Using PBE+U in SIESTA, candidates from 8 films with (100) faces are calculated one after another until one has an ionisation energy of 7.243 eV, within 0.080 eV. All crystal structures had first been relaxed with PBE. For each candidate, the band gap from earlier calculations is as follows.

\begin{tabular}{lrrr}
\hline
candidate & crystal structure & film & band gap (eV) \\
\hline
MgTiO3(100) & C2/m & 19.0 Å & 3.6 \\
SrTiO3(100) & I4/mcm & 11.1 Å & 2.8 \\
Sr2HfTiO6(100) & I4/m & 11.3 Å & 3.2 \\
MgCoO2(100) & Pmn2\_1 & 6.6 Å & 1.5 \\
Mg2Ti3O8(100) & C2/m & 4.9 Å & 3.2 \\
HfTiO4(100) & I-4m2 & 5.9 Å & 3.0 \\
ZrTiO4(100) & Pmn2\_1 & 5.9 Å & 4.1 \\
NaCuO2(100) & C2/m & 8.6 Å & 0.7 \\
\hline
\end{tabular}

Among films with (100) faces, a larger band gap has mostly gone with a higher ionisation energy in earlier results, and the choice follows this.

HfTiO4(100) is run first and yields 6.426 eV. The result falls short, so the search moves to a larger band gap: ZrTiO4(100) (4.1 eV) yields 7.270 eV. This crystal is the one looked for, found after two runs.